### Finding the biaxial strain in the (0001) plane that gives AlGaIn2O6 (R3) the density we want

Our task is to find the biaxial strain in the (0001) plane at which AlGaIn2O6 (R3) has a density of 6.22 g/cm³, within 0.01 g/cm³. We shall do this by running PBEsol calculations in VASP 6.6.1. Each calculation has to use one of the settings listed here: 0, +1, +2 and +3 %.

We begin at +2 %, which gives 6.30 g/cm³. At the moment the value is too high. It helps to recall that stretching a crystal usually lowers its density. Following this, we choose +3 %, and the result is 6.22 g/cm³. That is close enough to the target of 6.22 g/cm³, and we can stop.